How the minimum direct gap of W2Mo2Se5S3 (P3m1) depends on biaxial strain in the (0001) plane: status of the search

The question for W2Mo2Se5S3 (P3m1) is at which biaxial strain in the (0001) plane its minimum direct gap reaches 1.35 eV, within 0.01 eV. I am answering it with PBE+D3(BJ) calculations in GPAW 26.7.0. My runs are restricted to -3, -2, -1 and 0 %.

My first calculation was at -1 %. The result is 1.20 eV.
The result lies below the target. To find out which way to go, I added a run at -2 %, with a result of 1.32 eV.
The direction was right, but the step was too short. The next run, further on at -3 %, gives 1.35 eV.
This meets the target within the tolerance, so I concluded the search after three runs.